The task: find, among 11 antimony-doped crystals, one with a maximum gap near the Fermi level of 0.29 eV, to within 0.07 eV. Each candidate is calculated separately with r2SCAN in VASP 6.6.1. Each candidate's distance to the site's neighbours has been calculated before. The values are listed below.

\begin{tabular}{lrrr}
\hline
candidate & crystal structure & defect & mean distance to neighbours (Å) \\
\hline
TiSn3S8 & R-3m & Sb-doped, cell of 24 atoms & 2.592 \\
GeO2 & P4\_2/mnm & Sb-doped, cell of 24 atoms & 2.015 \\
Mg2TeSe & Pmn2\_1 & Sb-doped, cell of 32 atoms & 2.807 \\
CsAuTe & Pmma & Sb-doped, −2.4\% biaxial strain in the (001) plane, cell of 24 atoms & 2.597 \\
Cs2SiF6 & Fm-3m & Sb-doped, cell of 36 atoms & 2.034 \\
In2Si2O7 & Fd-3m & Sb-doped, cell of 44 atoms & 1.966 \\
SiC & Cm & Sb-doped, cell of 32 atoms & 2.180 \\
MgSiN2 & I-42d & Sb-doped, cell of 40 atoms & 2.337 \\
KAlSiO4 & P6\_3 & Sb-doped, cell of 42 atoms & 1.943 \\
SrTiO3 & cubic perovskite & Sb-doped, cell of 35 atoms & 1.961 \\
Si3Ge3N8 & C2 & Sb-doped, cell of 28 atoms & 2.084 \\
\hline
\end{tabular}

Earlier results for antimony-doped crystals give a useful rule. A larger distance to the site's neighbours mostly comes with a smaller maximum gap near the Fermi level. So the distance to the site's neighbours guides the choice. The search begins with Sb-doped KAlSiO4, which gives 2.32 eV. This is too high. So the next crystal should have a larger distance to the site's neighbours. We take Sb-doped TiSn3S8, with distance to the site's neighbours 2.592 Å. It gives 0.26 eV. So the search ends with this crystal, close enough to 0.29 eV.